We determine the biaxial strain in the (0001) plane at which the band gap of ScAl2BiO6 (R3) reaches 2.857 eV to within 0.007 eV, using PBE calculations in VASP 6.6.1. The settings considered here are limited to 0, +1, +2 and +3 %.

The search begins at 0 %, where the value is 2.999 eV.
The starting setting lay at the end of the available range and produced a value that was too high. Only settings on one side are thus admissible, and +2 %, tested next, gives 2.912 eV.
A linear estimate from the two latest runs gives approximately +3.3 %. Running at the nearest available setting, +3 %, yields 2.862 eV.
This value meets the target within the tolerance, and no further calculations are required.